# Search over share of Si replaced by Hf for a target lattice parameter a of SiO2 (rutile)

Target: a lattice parameter a of 4.525 Å (tolerance 0.030 Å) for SiO2 (rutile), to be reached by adjusting the share of Si replaced by Hf. Method PBEsol, code unnamed. The available settings are 0, 25, 50, 75 and 100 %, and runs at any other setting are not possible.

The first run, at 75 %, gives 4.675 Å. The value is too high, and a single point gives no direction. A second run at 100 % gives 4.830 Å.

From the last two runs, a linear estimate gives roughly 51 %. The closest setting that can be used is 50 %. It yields 4.520 Å. That meets the target of 4.525 Å. Search complete.